Searching point defects in crystals that contain magnesium for a set substitution energy

Among 10 point defects in crystals that contain magnesium, the aim was a substitution energy of 4.77 eV to within 0.20 eV. Each candidate was calculated in turn with PBEsol in VASP 6.6.1. Earlier calculations had given the distance to the site's neighbours for every candidate, as listed below.

\begin{tabular}{lrrr}
\hline
candidate & crystal structure & defect & mean distance to neighbours (Å) \\
\hline
MgZn2O3 & Cm & Cu-doped, cell of 36 atoms & 1.98 \\
MgZnO2 & Pmmm & Li-doped, cell of 48 atoms & 2.16 \\
MgScGaO4 & R3m & Au-doped, cell of 28 atoms & 2.21 \\
MgCo2S4 & spinel & As-doped, cell of 28 atoms & 2.39 \\
MgZn4BeSe6 & P3m1 & Ag-doped, cell of 36 atoms & 2.55 \\
Cs2Mg2I3Br3 & P-6m2 & Ag-doped, cell of 30 atoms & 2.84 \\
Mg2SiGeN4 & P2\_1 & Sb-doped, cell of 32 atoms & 2.07 \\
MgSnO3 & R-3 & Na-doped, cell of 40 atoms & 2.29 \\
Li11Mg & P-6m2 & Cd-doped, cell of 48 atoms & 3.01 \\
MgCd2S3 & P3m1 & P-doped, cell of 24 atoms & 2.52 \\
\hline
\end{tabular}

The choice was guided by earlier results for point defects in crystals that contain magnesium: a larger distance to the site's neighbours mostly went with a lower substitution energy. The substitution energy of Sb-doped Mg2SiGeN4, the first candidate, was 5.96 eV. The value exceeded the target, so we moved to a larger distance to the site's neighbours and took Au-doped MgScGaO4 (2.21 Å), which gave 7.39 eV. The result for Au-doped MgScGaO4 moved away from the target, against the rule of thumb, so the distance to the site's neighbours was not all that counted. The search went on. To bring the value down, we picked Ag-doped MgZn4BeSe6, with a larger distance to the site's neighbours of 2.55 Å, and obtained 1.89 eV. A linear estimate from the last two results gave a distance to the site's neighbours of about 2.37 Å. The closest remaining candidate was As-doped MgCo2S4 (2.39 Å), which gave 1.54 eV. For As-doped MgCo2S4, the value went the wrong way, which showed that the distance to the site's neighbours was not the only factor. We carried on. To bring the value up, we picked Na-doped MgSnO3, with a smaller distance to the site's neighbours of 2.29 Å, and obtained 4.66 eV. This was the crystal the search had been looking for, found after five runs.